A work function of 5.56 eV, within 0.04 eV, is to be found among 15 single layers. Calculations with PBEsol in GPAW are carried out for one candidate at a time.

The mean nearest-neighbour distance of each candidate is known from earlier calculations and is listed in the table below.

| candidate | mean nearest-neighbour distance (Å) |
|---|---|
| PdBr2 | 2.61 |
| WSnSe4 | 2.56 |
| TaAlTe2Se2 | 2.61 |
| CrMoGe2Te6 | 2.59 |
| AlSb | 2.79 |
| TiSnSe2S2 | 2.49 |
| TaNbSb2Se8 | 2.59 |
| ZrTeSe | 2.73 |
| TiWSe2S2 | 2.44 |
| P2TeC2 | 1.98 |
| Zn3FeBr8 | 2.59 |
| WSnS4 | 2.43 |
| Zr2SnTeSe3S2 | 2.63 |
| TaNbTe2Se2 | 2.65 |
| Ta4Se5S3 | 2.51 |

In earlier results for single layers, the work function mostly falls as the mean nearest-neighbour distance rises, a larger mean nearest-neighbour distance going with a smaller work function. This trend guides the selection. A value of 5.17 eV results for TaNbTe2Se2, the first candidate. The value is too low. The next candidate is therefore TiSnSe2S2, whose mean nearest-neighbour distance is smaller, at 2.49 Å, and for which 5.94 eV is obtained. From a straight line through the two most recent results, a mean nearest-neighbour distance of about 2.57 Å is expected to meet the target. The next candidate is WSnSe4, whose mean nearest-neighbour distance of 2.56 Å comes closest, and the result is 5.15 eV. A linear estimate from the last two results puts the target at a mean nearest-neighbour distance of about 2.52 Å. The closest remaining candidate is Ta4Se5S3 (2.51 Å), for which 5.60 eV is obtained. The target of 5.56 eV is met within the tolerance, and the search among the crystals ends here.